## Finding a target lattice parameter a for AlGa3P4 (P-43m) by varying the share of P replaced by As

Our question is simple to state: what share of P replaced by As brings the lattice parameter a of AlGa3P4 (P-43m) to 5.500 Å, to within 0.010 Å? Calculations with r2SCAN+D3(BJ) in GPAW will tell us. Runs are available at 0, 25, 50, 75 and 100 % and at no other settings.

A first calculation at 100 % yields 5.654 Å.

The value from the first run, made at the end of the range, is too high. The remaining settings all lie on one side, so 75 % comes next. It yields 5.604 Å.

Drawing a straight line through the last two results, we expect the target near 23 %. We run at 25 %, the closest setting we can use, and get 5.505 Å.

This lies within the tolerance, so we are done.